For Ga2In2SbAs3 (R3m), the strain along [0001] under uniaxial stress is varied until the transverse strain equals 0.25 % within 0.05 %. All runs use SevenNet-l3i5 in SevenNet 0.13.0. The available settings are limited to -1.5, -0.75, +0.75 and +1.5 %.

First, +0.75 % is tried, giving -0.22 %.

So far the result is too low. It is known that a crystal that is stretched in one direction usually shrinks across it. The next setting was therefore -1.5 %, which gave 0.47 %.

A linear estimate from the last two runs puts the target near -0.78 %. The closest setting available is -0.75 %, which gives 0.23 %.

This is close enough to the target. The search was completed in three runs.